# Searching crystals with the cubic Laves structure for a target density of states near the Fermi level

The aim was to find, among 10 crystals with the cubic Laves structure, a crystal with a density of states near the Fermi level of 0.250 states/eV per atom within 0.040 states/eV per atom. Calculations used PBE in VASP 6.6.1, one candidate after another.

We list below the mean nearest-neighbour distance of each candidate. The values come from earlier calculations.

```
candidate  mean nearest-neighbour distance (Å)
ZrNi2                                   2.6060
ScIr2                                   2.7691
TaCu2                                   2.5910
MgZn2                                   2.7589
LuCo2                                   2.6449
LaPt2                                   2.9381
ZrW2                                    2.8631
SrAg2                                   3.1540
Au2Bi                                   3.0218
LiAg2                                   2.9188
```

Among crystals with the cubic Laves structure, a larger mean nearest-neighbour distance mostly goes with a lower density of states near the Fermi level, according to earlier results. This trend guided the search. For LuCo2, the first candidate, the density of states near the Fermi level is 1.142 states/eV per atom. To lower the result, we chose LaPt2, whose mean nearest-neighbour distance is larger (2.9381 Å). This gives 0.379 states/eV per atom. The linear estimate for the mean nearest-neighbour distance is 2.9877 Å. Among those left, Au2Bi is closest, at 3.0218 Å. Its value is 0.231 states/eV per atom. The result is within the tolerance, so the search ends with this crystal after three runs.